Find the biaxial strain in the (10-10) plane for which the density of ZnHgSeS (P3m1) is 6.33 g/cm³, to within 0.01 g/cm³. The density comes from MACE-MPA-0 calculations in MACE. The available settings are -3.6, -2.4, -1.2 and 0 %. There are no runs at any other setting.

We start at 0 %. That gives 6.18 g/cm³. Current value: too low. The physics says that stretching a crystal usually lowers its density, so the next setting is -2.4 %, and it yields 6.33 g/cm³. That meets the target of 6.33 g/cm³ within the tolerance, which ends the search.